### Finding the biaxial strain in the (001) plane at which ZrHfTi2O8 (C222) reaches a target minimum direct gap

The task is to find the biaxial strain in the (001) plane at which ZrHfTi2O8 (C222) has a minimum direct gap of 2.259 eV, to within 0.005 eV. Calculations with PBEsol, performed in the unnamed plane-wave code, provide the answer. Only the settings -1.5, -0.75, 0, +0.75 and +1.5 % can be used in the calculations.

The first run, at −1.5 %, gives 2.199 eV.

An extreme setting was tried first. Its result falls short of the target, which leaves settings on one side only. Next: 0 %, with 2.256 eV.

The result falls within the tolerance, and the search stops after two runs.